Which of the crystals of space group P3m1 that contain selenium has the wanted bulk modulus

The task: among 10 crystals of space group P3m1 that contain selenium, find one with a bulk modulus of 45.4 GPa, give or take 1.0 GPa. Each candidate is calculated separately with Stillinger-Weber, using LAMMPS 22 Jul 2025. Here is the volume per atom of each candidate, taken from earlier calculations.

| candidate | volume per atom (Å³) |
|---|---|
| Zn4SeS3 | 20.600 |
| Cd2Hg2Te3Se | 32.387 |
| Cd4SeS3 | 25.525 |
| Hg4SeS3 | 25.833 |
| Zn5CdSe2S4 | 21.606 |
| Zn3Cd3Te5Se | 29.991 |
| Cd7HgSe8 | 27.738 |
| Cd2SeS | 26.230 |
| Cd5HgTe4Se2 | 31.846 |
| Zn5CdTe3Se3 | 26.272 |

Among crystals of space group P3m1 that contain selenium, a larger volume per atom has mostly gone with a lower bulk modulus in earlier results, which tells us where to look.

Our first calculation is for Zn4SeS3, and it gives a bulk modulus of 83.9 GPa.

Since the result exceeds the target, the next candidate has a larger volume per atom. This is Cd5HgTe4Se2 (31.846 Å³), which gives 45.6 GPa.

This crystal fits the target, and the search is done.